### Looking through crystals of two elements for a crystal of the right density

We want to find, among 9 crystals of two elements, one with a density of 4.670 g/cm³ (within 0.200 g/cm³). Each candidate is calculated in turn using PBE in VASP 6.6.1.

The mean atomic mass is already known for every candidate, as listed below.

| candidate | structure | mean atomic mass (u) |
|---|---|---|
| Sc2Cu3 | Pm-3m | 56.1 |
| ScAl4 | P6/mmm | 30.6 |
| BSe | P2_1/c | 44.9 |
| Pd2Ge | antifluorite | 95.2 |
| Ge5P | P-62m | 65.7 |
| AgSi2 | P4/mmm | 54.7 |
| GaAs | P4_2/mmc | 72.3 |
| Ti4B | P6/mmm | 40.5 |
| Ta3Se | Cu3Au type | 155.5 |

To choose the next candidate, it helps that for crystals of two elements a higher mean atomic mass has mostly gone with a higher density in earlier results.

1. First up is Pd2Ge, and its density is 9.306 g/cm³.
2. That is too high, so the next candidate should have a lower mean atomic mass: BSe, with 44.9 u. It gives 4.763 g/cm³.

So BSe is the answer, with 4.763 g/cm³. In total this needed two runs.